**Search over strain along [010] under uniaxial stress for a specified uniaxial stress of AlCuAgPt (Pmmm)**

This entry records a search for the strain along [010] under uniaxial stress at which AlCuAgPt (Pmmm) has a uniaxial stress of 0.3 GPa, to within 0.1 GPa. All runs use PBEsol in GPAW 26.7.0. The accessible settings are limited to -1.6, -0.8, +0.8 and +1.6 %, and the answer is therefore confined to these values.

At -1.6 %, the result was -1.0 GPa. Given that more stretching needs more tensile stress, a value that is too low indicates on which side the next setting should lie. Accordingly, -0.8 % was chosen and gave -0.5 GPa. A straight line through the last two runs reaches the target at about +0.48 %. The nearest available setting, +0.8 %, gave 0.3 GPa. The result agrees with the target of 0.3 GPa within the tolerance, so no further runs are needed. The search took three runs.